The question here is what biaxial strain in the (0001) plane brings the in-plane stress of CoRu4 (R-3m) to 7.1 GPa, to within 2.0 GPa. Calculations with PBE in Quantum ESPRESSO 7.5 answer it. For this check, the available settings are -2.4, -1.2, +1.2 and +2.4 %, so the answer has to come from one of those.

Starting at -1.2 % gives -8.4 GPa. More stretching needs more tensile stress. Given that the value is too low, +1.2 % is the sensible next setting, and it gives 7.1 GPa. Good enough. The search ends here, after two runs in total.